I wanted to find the strain along [111] under uniaxial stress at which AlNi (CsCl type) has a uniaxial stress of 5.578 GPa (tolerance 0.600 GPa), so I ran VASP 6.6.1 with PBEsol at several settings. Any run I do has to be at one of -2, -1, +1 and +2 %, as no other settings are possible.

Starting at +1 %, I got a value of 2.945 GPa.
The last result was too low, and since more stretching needs more tensile stress, +2 % was the sensible next setting. That run gave 5.610 GPa.
That falls within the tolerance, so I did not need further runs. It took two runs in all.
Exactly 5.578 GPa should be reached near +1.99 %, interpolating between the results.